Finding the share of Rb replaced by K that gives Rb3Bi (Fm-3m) a chosen lattice parameter a

At what share of Rb replaced by K does the lattice parameter a of Rb3Bi (Fm-3m) come to 8.6168 Å, give or take 0.0200 Å? This search answers the question with r2SCAN calculations run in VASP. Runs are available at 0, 33.3, 66.7 and 100 % and at no other settings.

At 33.3 %, the starting point, the calculation yields 8.8501 Å. The result is too high, but a single run says nothing about which way to go. A second run at 66.7 % gives 8.6892 Å. Since the last step helped but did not go far enough, we move on in the same direction to 100 %. The result is 8.6081 Å. The result is close enough to the target of 8.6168 Å, and no further runs are needed. Interpolation between the runs puts the setting for 8.6168 Å itself at about 96.4 %.